We look for the biaxial strain in the (0001) plane at which Ga6AsP2N3 (P3m1) has a volume per atom of 15.4 Å³, within 0.1 Å³. The runs use r2SCAN in VASP 6.6.1. Only the following settings are available for calculation: -2.4, -1.2, 0, +1.2 and +2.4 %.

Starting at +2.4 % gives 16.5 Å³. The value so far is too high. Since stretching a crystal usually gives it more volume, the next run uses 0 %. It gives 16.0 Å³. From the last two runs, a straight line puts the target near −2.9 %. Taking the closest setting, −2.4 %, gives 15.4 Å³. The result lies within the tolerance, and the search stops here, after three runs.